At what biaxial strain in the (001) plane does Ga2O3 (C2/m) reach a maximum zone-centre phonon frequency without LO shift of 742.42 cm⁻¹, to within 0.90 cm⁻¹? Calculations with PBEsol in the unnamed plane-wave code answer this. The set of possible runs is fixed: -2, -1, 0, +1 and +2 %.

We start at -1 %, which gives 739.91 cm⁻¹.

Too low, then, and with one run there is no telling which direction helps. A run at -2 % follows and yields 744.36 cm⁻¹.

The target of 742.42 cm⁻¹ sits between the values for the adjacent settings -2 % and -1 %, and neither lies within the tolerance. The search therefore stops with no setting found. The best of the two is -2 %, at 744.36 cm⁻¹, and linear interpolation suggests the target would be reached at about -1.6 %.